For Si5GeSn2 (R3m), we search for the biaxial strain in the (100) plane that gives a volume per atom of 24.966 Å³, within 0.060 Å³. Each run uses PBE in CP2K 2026.2. Only -1, 0, +1 and +2 % are available as settings for the runs.

We start at -1 % and get 24.237 Å³. With the value too low, we turn to 0 %, because stretching a crystal usually gives it more volume. This run gives 24.605 Å³. A straight line through the last two points meets the target at roughly +1.0 %. At +1 %, the nearest setting, we get 24.977 Å³. The run at +1 % gives 24.977 Å³ and so meets the target of 24.966 Å³.

Here are all of these runs in one table, in the order we ran them.

```
strain (%)	volume per atom (Å³)
-1	24.237
0	24.605
1	24.977
```